For SnPbSeS (Pm), which biaxial strain in the (001) plane gives a band gap of 0.42 eV within 0.02 eV? Calculations with rev-vdW-DF2 in VASP answer this. The run grid is fixed at -3, -2, -1 and 0 %. Points between these settings cannot be run.

We begin at 0 % and get 0.62 eV. The first run used a setting at the end of the range. Its result was too high. Only settings on one side remain. The next run uses -2 %. It gives 0.42 eV. The target was 0.42 eV. This result is within the tolerance, so the search stops.